For AlInCu2O4 (C2/m), we look for the strain along [100] under uniaxial stress at which the transverse strain comes to −0.25 %, allowing a deviation of 0.03 %. Each run uses PBEsol in VASP. Calculations are available only at the following settings: -1, -0.5, +0.5 and +1 %.

We begin at −1 % and obtain 0.36 %.

Recall that a crystal that is stretched in one direction usually shrinks across it. The value so far being too high, the next run takes −0.5 %, and the result is 0.18 %.

From a linear estimate based on the last two results, the target lies near +0.69 %. At +0.5 %, the closest setting, the result is −0.18 %.

Still short of the target, so we continue to +1 %, which gives −0.34 %.

No setting meets the target of −0.25 %. Its value falls between the results for +0.5 % and +1 %, which are neighbours, but both miss it. Of the two, +0.5 % comes closest at −0.18 %, and linear interpolation places the target at about +0.72 %.

For reference, all runs from this exercise are collected here in the order they were carried out.

\begin{tabular}{lr}
\hline
strain (\%) & transverse strain (\%) \\
\hline
-1 & 0.36 \\
-0.5 & 0.18 \\
0.5 & -0.18 \\
1 & -0.34 \\
\hline
\end{tabular}